Our target is a mean nearest-neighbour distance of 2.5658 Å for SiGeSn2Se8 (single layer), with a tolerance of 0.0020 Å. The setting we vary is the biaxial strain in its plane, and each run uses PBE in GPAW. Runs are limited to 0, +1.2, +2.4 and +4.8 %, and no other setting can be chosen.

A first run at +1.2 % yields 2.5781 Å. The current value is too high. Since stretching a crystal usually moves its atoms apart, the next setting has to lie on the side that corrects this, which is 0 %. It gives 2.5670 Å. That is close enough to 2.5658 Å to fall within the tolerance, and the search stops after two runs.